Strain along [111] under uniaxial stress needed for a target band gap of KTaO3 (cubic perovskite)

For KTaO3 (cubic perovskite), the band gap depends on the strain along [111] under uniaxial stress. Runs with PBEsol in FLEUR find the strain along [111] under uniaxial stress that gives 2.07 eV, within 0.01 eV. These calculations start from structures relaxed with another method, PBE. The available settings are -4.5, -3, -1.5 and 0 %. No other setting can be run.

First run at −1.5 %. Result: 2.04 eV. The value is too low. One run does not show the direction. A second run at −4.5 % gives 1.92 eV.

This moved away from the target. Going the other way, to 0 %, gives 2.07 eV. The target 2.07 eV is met within the tolerance. The search ends here.